For 10 crystals of two elements, the question is which one has an effective hole mass of 0.728 mₑ, give or take 0.040 mₑ. The effective hole mass of each candidate is calculated in turn with r2SCAN+D3(BJ) in GPAW 26.7.0. Before these calculations, the crystal structures had been relaxed with PBEsol. For each candidate, the band gap is already known from earlier calculations:

```json
[
  {"candidate": "CdS (wurtzite)", "band gap (eV)": 1.649},
  {"candidate": "GeC (R-3m)", "band gap (eV)": 0.622},
  {"candidate": "CdSe (wurtzite)", "band gap (eV)": 1.129},
  {"candidate": "CdTe (wurtzite)", "band gap (eV)": 1.300},
  {"candidate": "Li2S (antifluorite)", "band gap (eV)": 3.859},
  {"candidate": "AlN (wurtzite)", "band gap (eV)": 4.906},
  {"candidate": "KCl (rock salt)", "band gap (eV)": 5.953},
  {"candidate": "Li2Te (antifluorite)", "band gap (eV)": 2.897},
  {"candidate": "SrCl2 (fluorite)", "band gap (eV)": 5.989},
  {"candidate": "KBr (rock salt)", "band gap (eV)": 5.143}
]
```

Within crystals of two elements, earlier results point to a larger effective hole mass for those with a larger band gap, in most cases. This serves as a guide in the search. The first candidate is Li2Te, and its effective hole mass comes out as 0.485 mₑ. Too low. The search turns to Li2S, whose band gap of 3.859 eV is larger, and finds 0.736 mₑ. That makes it the crystal sought, and the search stops after two runs.